The search covers 12 crystals of space group R3m that contain silver and seeks a longitudinal speed of sound of 4.485 km/s, within 0.040 km/s. The longitudinal speed of sound of each candidate is calculated separately with EAM in LAMMPS 22 Jul 2025. The table below lists each candidate together with its mean atomic mass, which is known beforehand.

```
candidate  mean atomic mass (u)
Al3Cu3Ag                  54.21
AlCu2Ag2                  73.96
TiAl2Ag                   52.43
Al2CoAg                   55.19
AlCu3Ag                   65.10
Al2Cu2Ag                  57.79
Al2CuAg2                  66.65
Co2Cu2Ag                  70.57
CoCu2Ag2                  80.35
Al3CuAg                   50.47
Al3NiAg                   49.50
Ti2Cu2Ag                  66.14
```

Within crystals of space group R3m that contain silver, earlier results link a higher mean atomic mass to a smaller value of longitudinal speed of sound in most cases. The candidates are chosen accordingly.

The first candidate is Al2Cu2Ag, with a longitudinal speed of sound of 4.996 km/s.

The result lies above the target. The search therefore moves to Co2Cu2Ag, whose mean atomic mass is higher at 70.57 u, and obtains 4.505 km/s.

With this result the search for a crystal matching 4.485 km/s is complete.